At which biaxial strain in the (0001) plane does the volume per atom of Cs2TiGe3O9 (P6_3/m) reach 16.490 Å³, within 0.040 Å³? Runs with PBE in VASP 6.6.1 answer this. Only the settings -1.5, -0.75, 0, +0.75 and +1.5 % are available for calculation, and no values in between can be run.

The search begins at 0 %, with a result of 16.309 Å³.

It is known that stretching a crystal usually gives it more volume. Because the current value is too low, the next run used +0.75 % and obtained 16.491 Å³.

That result is within the tolerance, and the search stops after two runs.

By interpolation between runs, the exact value 16.490 Å³ corresponds to about +0.746 %.